The aim is to find the shear strain between [100] and [010] at which HfMoSi (Pnma) has a mean nearest-neighbour distance of 2.5674 Å (tolerance 0.0010 Å). Calculations were run with MACE-MPA-0 in MACE. The available settings are limited to 0, +1.12, +2.25 and +3.38 %.

A first calculation at 0 % returns 2.5884 Å.

The first run used a setting at one end of the available range, and its value was too high. Only settings on one side therefore remain, and the next is +2.25 %, which gives 2.5747 Å.

A straight line through the last two runs reaches the target at about +3.4 %. The nearest available setting is +3.38 %, which gives 2.5678 Å.

That lies close enough to 2.5674 Å, and the search stops after three runs.